At which strain along [111] under uniaxial stress does SrO (rock salt) have a mean nearest-neighbour distance of 2.5732 Å, to within 0.0005 Å? Calculations with PET-MAD-S 1.6 in UPET are used to answer this. Runs are possible only at the following settings: -2.4, -1.6, -0.8 and 0 %.

The search begins at 0 %, which gives 2.5826 Å. Our value at this stage is too high, and stretching a crystal usually moves its atoms apart. The next setting is therefore -0.8 %, with a result of 2.5792 Å. Next, -2.4 % is chosen as the setting nearest to -2.21 %, where a straight line through the last two runs meets the target. It gives 2.5729 Å. With this result inside the tolerance, no further runs are needed.